# Finding the right band gap among crystals that contain selenium

The goal was to find, among 14 crystals that contain selenium, a crystal with a band gap of 1.906 eV, give or take 0.100 eV. Candidates were calculated one by one with PBEsol0 in VASP 6.6.1. All crystal structures had been relaxed beforehand using PBEsol. Before the search, the mean atomic mass was on hand for all candidates:

| candidate | structure | mean atomic mass (u) |
|---|---|---|
| Hg4SeS3 | P-43m | 122.19 |
| LaCuSeO | P4/nmm | 74.36 |
| Mg6Te4SeS | C2/m | 63.94 |
| Ta3NbSe10 | Cm | 101.82 |
| GaAgSeS | Cc | 72.16 |
| Hg2SeS | P-4m2 | 128.05 |
| Cs2YAsSe | P-6m2 | 101.72 |
| Mg2SeS | P-4m2 | 39.91 |
| Pb2SeS | R-3m | 131.36 |
| Zn2TeSe | P3m1 | 84.33 |
| CdAg2GeSe4 | I-4 | 89.58 |
| Na2Pd3Se4 | Fddd | 75.68 |
| MgZnSeS | I2_12_12_1 | 50.18 |
| Zn2SeS | Cm | 60.45 |

The choice of candidates drew on a pattern seen earlier in crystals that contain selenium: where the mean atomic mass was higher, the band gap was mostly smaller.

1. The calculation for Zn2SeS, the first candidate, gave 3.414 eV.
2. That was too high, so the next candidate had a higher mean atomic mass: Ta3NbSe10, with 101.82 u. It gave 0.000 eV.
3. A linear estimate from the last two results pointed to a mean atomic mass of roughly 78.72 u. The closest candidate left was Na2Pd3Se4 (75.68 u), which gave 1.749 eV.
4. According to a linear estimate, the target corresponded to a mean atomic mass of about 73.33 u. The best match left was LaCuSeO, at 74.36 u, giving 3.355 eV.

That was where the search stopped. Both the earlier results and the guiding rule pointed to a mean atomic mass between 74.36 u and 75.68 u, but none of the remaining candidates sat in that window. Na2Pd3Se4 had come closest, at 1.749 eV.